The task is to find the biaxial strain in the (001) plane that brings the mean nearest-neighbour distance of TiAl6W (P4/mmm) to 2.6771 Å, within 0.0030 Å. Calculations with PET-OMAD-S in UPET 0.3.1 answer it. We restrict the search to -2.4, -1.6, -0.8 and 0 %, since the setup allows runs at these settings only.

The first result is 2.6353 Å, at -1.6 %. The result so far is too low. Since stretching a crystal usually moves its atoms apart, the search moves to 0 %, which gives 2.6782 Å. The value is close enough to 2.6771 Å, so no further runs follow.